Target: a volume per atom of 13.637 Å³ for Hf2TiVO8 (Cm), within 0.050 Å³. The biaxial strain in the (001) plane is varied. Runs use PBEsol in VASP 6.6.1. Runs are available only at 0, +1.2, +2.4 and +3.6 %.

The first run is at +2.4 %. It gives 13.511 Å³. So far the value is too low. The search moves to +3.6 % because stretching a crystal usually gives it more volume. Result: 13.744 Å³. Neither +2.4 % nor +3.6 % gives a result within the tolerance, though 13.637 Å³ lies between the two. The best available is +3.6 %, which gives 13.744 Å³. Interpolating linearly gives about +3.0 % for the target.